A worked example: the mean nearest-neighbour distance of PdPt3Si2Ge2 (Pm) as a function of the pressure

In this example, the question is at which pressure the mean nearest-neighbour distance of PdPt3Si2Ge2 (Pm) reaches 2.420 Å, within 0.001 Å. To answer it, we run calculations with LDA in GPAW 26.7.0. In this tutorial, the only settings we can run are 0, 2, 4 and 8 GPa.

Starting at 0 GPa, the result is 2.428 Å.

So far the value is too high. Since pressure usually brings the atoms closer together, the next setting should lie on the side this points to, so we try 2 GPa. It gives 2.424 Å.

From the last two runs, a linear estimate puts the target at roughly 4.0 GPa. We take 4 GPa, the nearest available setting, and obtain 2.420 Å.

Here the result matches the target of 2.420 Å within the tolerance, and the search ends.